### Finding the biaxial strain in the (001) plane that gives TiNiSi2 (P4/mmm) the strain normal to the plane we want

Our task is to find the biaxial strain in the (001) plane at which TiNiSi2 (P4/mmm) has a strain normal to the plane of -1.2 %, within 0.3 %. We shall do this by running LDA calculations in SIESTA. Only the following settings are available for the runs: -3, -1.5, +1.5 and +3 %.

A first run at +3 % returns -2.7 %.

So far the value is too low. Since a crystal that is stretched in a plane usually gets thinner across it, the next setting to try is -1.5 %, which gives 1.3 %.

Fitting a straight line to the last two runs puts the target at about +1.3 %. Running at the nearest available setting, +1.5 %, we obtain -1.3 %.

This is within the tolerance, so the search ends here.